## Which of the crystals of space group R3m that contain selenium meets the volume per atom requirement

Among 15 crystals of space group R3m that contain selenium, we look for one whose volume per atom equals 29.03 Å³ within 0.40 Å³. VASP calculates the volume per atom at the r2SCAN level for one candidate at a time. The table below lists the known mean atomic mass of each candidate.

```
candidate,mean atomic mass (u)
ZnHg7Te5Se3,146.53
Ge2TeSe,87.96
AgAsSe2,85.18
Zn5Se2S3,58.10
HfSn3Se4S4,81.56
GaHgSbSe,117.76
Zn2TeSe,84.33
Zn2GaCuSe4,72.49
Mg5Te3Se2,66.23
MgZnSe2,61.91
CuSbSe2,85.81
Cd7Se3S4,82.29
ZnCd3Te3Se,108.05
MgSe,51.64
Ge3Sn2Te4Se,104.47
```

For crystals of space group R3m that contain selenium, earlier results link a higher mean atomic mass to a larger volume per atom in most cases, and the search follows this trend. The search begins with Zn2TeSe. Its volume per atom comes out at 25.62 Å³. That is too low, so the next candidate has a higher mean atomic mass: ZnCd3Te3Se, at 108.05 u. It gives 31.92 Å³. From the last two results, a linear estimate gives a mean atomic mass of about 97.17 u. The closest candidate left is Ge3Sn2Te4Se (104.47 u), which gives 28.98 Å³. That result matches the target within the tolerance, and this crystal is the one the search looks for.